Calculations with rigid-ion Morse in LAMMPS were used to find the biaxial strain in the (0001) plane at which Al2O3 (R-3c) attains an in-plane stress of -19.57 GPa, within 2.00 GPa. Runs are restricted to the settings -3, -1.5, +1.5 and +3 %.

A first run was made at +3 % and gave 16.10 GPa. The result up to this point was too high. This, together with the fact that more stretching needs more tensile stress, led to +1.5 % being calculated next, and 8.47 GPa was obtained.

A straight line through the last two runs reaches the target at about -4.0 %. The nearest available setting, -3 %, gave -19.94 GPa. This result is within the tolerance, so the search was concluded.